For Ga2In4Sb3P3 (C2), the share of P replaced by As is sought at which the lattice parameter a comes to 18.3296 Å (within 0.0200 Å). The runs use PET-MAD-S 1.6 in UPET. Only the settings 0, 33.3, 66.7 and 100 % are available for runs.

A first run at 0 % yields 18.0535 Å. An extreme setting was tried first, and its value is too low. The search therefore moves to the remaining side, starting with 33.3 %, which yields 18.1837 Å. The last two runs give a linear estimate of about 71 %. At 66.7 %, the nearest available setting, the result is 18.3161 Å. The target 18.3296 Å is met within the tolerance, and the search ends.

Summary of all runs, in chronological order:

| share replaced (%) | a (Å) |
|---|---|
| 0 | 18.0535 |
| 33.3 | 18.1837 |
| 66.7 | 18.3161 |